## Selecting from crystals that contain gallium a crystal with a required lattice thermal conductivity at 300 K

Which of 11 crystals that contain gallium has a lattice thermal conductivity at 300 K of 32.23 W/(m K), within 1.00 W/(m K)? To find out, the lattice thermal conductivity at 300 K was calculated for one candidate after another with PBEsol in VASP 6.6.1. Earlier calculations give the transverse speed of sound for every candidate, as shown in the following table.

\begin{tabular}{lr}
\hline
candidate & transverse speed of sound (km/s) \\
\hline
AlGaInP3 (Imm2) & 3.31 \\
GaAl3N4 (I-42m) & 5.37 \\
ScAl2GaN4 (R-3m) & 5.80 \\
GaAgTe2 (I-42d) & 1.73 \\
ZnGa2O4 (spinel) & 3.64 \\
AgGaS2 (I-42d) & 2.14 \\
GaIn2P3 (I-4m2) & 2.83 \\
AlGa2InAs4 (I-42m) & 2.72 \\
Al2GaSb2P (Cm) & 2.83 \\
Al2GaSb3 (P3m1) & 2.52 \\
GaIn2Sb3 (I-4m2) & 2.00 \\
\hline
\end{tabular}

In earlier results for crystals that contain gallium, the transverse speed of sound and the lattice thermal conductivity at 300 K mostly rise together, with a higher transverse speed of sound going with a higher lattice thermal conductivity at 300 K, and this guided the choice.

The calculation for AlGa2InAs4, the first candidate, gives 18.07 W/(m K). Since the result is too low, I moved to AlGaInP3, whose transverse speed of sound is higher at 3.31 km/s, and this gives 31.89 W/(m K). This lies close enough to the target of 32.23 W/(m K), so the search ended with this crystal after two runs.